To settle which pressure yields a volume per atom of 25.44 Å³ for SiGe2Sn (P3m1), within 0.10 Å³, a series of MACE-MPA-0 calculations was run in MACE 0.3.16. Runs are available at 0, 1.5, 3 and 6 GPa and at no other settings.

Starting at 3 GPa, the calculation returns 24.25 Å³. So far the result is too low. Physics offers a guide here: pressure lowers the volume per atom. Following that hint, the next run uses 0 GPa and yields 25.39 Å³. The result sits close enough to the target to count as a hit, and the search finishes after two runs.